Goal: among 11 crystals of space group Cm, find one with a formation energy of -1.284 eV/atom, within 0.040 eV/atom. Formation energy is calculated one candidate at a time with rev-vdW-DF2 in VASP. Available beforehand: mean atomic mass for every candidate.

```
candidate    mean atomic mass (u)
BiSbTe2S                      124
Sc2Te2S                        75
Ta2W4CN5                       98
CoNi2BrCl5                     48
Bi4TeSe3S2                    126
MgPbSe2                        97
NbWSe4                         99
Be2Br3Cl                       49
TiWMo2Te8                     120
Ga3Sb3As4P2                    78
ScB5N6                         15
```

The choice follows a trend seen before in crystals of space group Cm. A higher mean atomic mass there mostly means a higher formation energy.

Run 1, NbWSe4: -0.707 eV/atom. This is too high, so a crystal with a lower mean atomic mass comes next: Be2Br3Cl, whose mean atomic mass is 49 u. It gives -1.332 eV/atom. This lies below the target. A crystal with a higher mean atomic mass is tried next: Sc2Te2S, at 75 u. The result is -1.322 eV/atom. Target met. This crystal ends the search after three runs.